For Ba2SrO3 (Cmcm), I searched for the pressure that brings the change in volume per atom to -5.68 % ± 0.20 %. All runs used LDA in SIESTA. My runs are restricted to a fixed set of settings, namely 1.5, 3, 4.5 and 6 GPa.

Starting point: 3 GPa, result -3.10 %.

The value is above the target. To find the direction, I tried 1.5 GPa, which gave -1.59 %.

The linear estimate from the two latest runs is 5.6 GPa. Taking the nearest setting, 6 GPa, I obtained -5.75 %.

The result lies within the tolerance of the target, so no further runs are needed.